## Search among crystals of space group P-42_1m for a target effective hole mass

Among 15 crystals of space group P-42_1m, one with an effective hole mass of 2.22 mₑ, within 0.08 mₑ, was sought. Each candidate was calculated in turn with PBEsol in VASP. Each candidate's band gap, known from previous calculations, is shown in the table below.

\begin{tabular}{lr}
\hline
candidate & band gap (eV) \\
\hline
MgS3 & 1.71 \\
GeSnO4 & 0.95 \\
MgNb2O6 & 2.56 \\
ZrGeO4 & 2.51 \\
BaSe3 & 0.94 \\
YNbO4 & 2.50 \\
MgTa2O6 & 3.16 \\
Ba2MgGe2O7 & 3.59 \\
TiGeO4 & 1.44 \\
MgTaNbO6 & 2.43 \\
TiSiO4 & 1.51 \\
HfTiO4 & 2.33 \\
Zn2Cd2TeSeS2 & 0.79 \\
HfSnO4 & 2.55 \\
Sr2CdSi2O7 & 3.44 \\
\hline
\end{tabular}

The choice was guided by earlier results for crystals of space group P-42_1m, in which a larger band gap mostly went with a larger effective hole mass.

First, MgS3 was calculated: 0.67 mₑ.

Too low, so the search moved to a larger band gap, choosing MgNb2O6 at 2.56 eV. It gave 2.20 mₑ.

This was the crystal that was sought, and the search stopped after two runs.